This search covers 15 crystals of space group I-4. The target is a formation energy of -2.367 eV/atom, within 0.100 eV/atom, calculated with PBEsol in VASP 6.6.1 for one candidate at a time.

The volume per atom of every candidate is known from previous calculations and is tabulated as follows.

| candidate | volume per atom (Å³) |
|---|---|
| BPO4 | 10.693 |
| Zn2GeSnP4 | 20.988 |
| Cd4SiSnO8 | 14.641 |
| ZrHfTiGeO8 | 10.416 |
| LiGa2AgTe4 | 29.511 |
| CdAg2SiTe4 | 30.558 |
| BeSeO4 | 13.087 |
| MgZnGaAgS4 | 20.858 |
| Si4PbC5 | 11.535 |
| Li8PH2N | 11.750 |
| HfNbSi2O8 | 9.462 |
| NaAl2AgTe4 | 31.760 |
| SrCaHfTaO6 | 12.836 |
| InAgAuBSe4 | 22.727 |
| HfZn4SiO8 | 12.401 |

Within crystals of space group I-4, earlier data show that crystals with a larger volume per atom mostly also have a higher formation energy. This is used to direct the search.

The calculation for ZrHfTiGeO8, the first candidate, gives a formation energy of -3.056 eV/atom.

The value lies below the target. The next candidate has a larger volume per atom: Cd4SiSnO8, at 14.641 Å³, which gives -1.532 eV/atom.

Drawing a straight line through the two latest results gives a volume per atom of about 12.326 Å³. HfZn4SiO8, with 12.401 Å³, is closest among those left and yields -2.136 eV/atom.

By a linear estimate from the last two results, the target corresponds to a volume per atom of about 11.544 Å³. The nearest remaining candidate is Si4PbC5, at 11.535 Å³. It gives 0.122 eV/atom.

The result for Si4PbC5 moved away from the target, contrary to the rule of thumb. The volume per atom therefore does not decide the matter alone. The search continues. As the value is above the target, BPO4 is tried next, having a smaller volume per atom (10.693 Å³). It yields -2.421 eV/atom.

This crystal is the one sought, and the search ends here.